## Searching single layers for a wanted electron affinity

We want to find which of 14 single layers has an electron affinity of 2.8 eV, within 0.1 eV. We calculate the electron affinity for one candidate at a time with LDA in Quantum ESPRESSO 7.5. We first relax all structures with rev-vdW-DF2 and then carry out the calculations on them. Earlier calculations supply the band gap for all candidates, and I list them here.

| candidate | band gap (eV) |
|---|---|
| Ge2TeSe | 0.56 |
| GeSnS2 | 0.95 |
| WTe2 | 1.11 |
| Sn2TeSe | 0.34 |
| WSe2 | 1.61 |
| SiC | 2.48 |
| Si3H | 0.79 |
| PbI2 | 2.41 |
| ZnPtO2 | 0.62 |
| BN | 4.55 |
| La2GeI2 | 0.33 |
| Pb2TeSe | 0.80 |
| ZnCl2 | 4.32 |
| GeSnTe2 | 0.71 |

To choose the next candidate, I rely on earlier results for single layers: those with a larger band gap mostly have a smaller electron affinity.

We start with GeSnS2, whose electron affinity comes out at 4.1 eV.

To bring the result down, we look for a crystal with a larger band gap. SiC, at 2.48 eV, gives 2.8 eV.

We reach the target with SiC, which gives 2.8 eV, after two runs in total.